Which biaxial strain in the (0001) plane gives ScGaN2 (P3m1) an elastic constant C12 of 115.2 GPa within 0.9 GPa? Calculations with PBEsol in Quantum ESPRESSO answer this. Runs are restricted to -2, -1, 0, +1 and +2 %, with no intermediate settings possible.

The search begins at 0 %, with a result of 121.3 GPa. The result is above the target. A run at −1 % shows which way to move, giving 126.4 GPa. A straight line through the last two runs reaches the target at about +1.2 %. The nearest available setting is +1 %, which gives 117.3 GPa. The direction is right, so the search continues further, to +2 %, and obtains 114.7 GPa. This meets the target within the tolerance, which ends the search.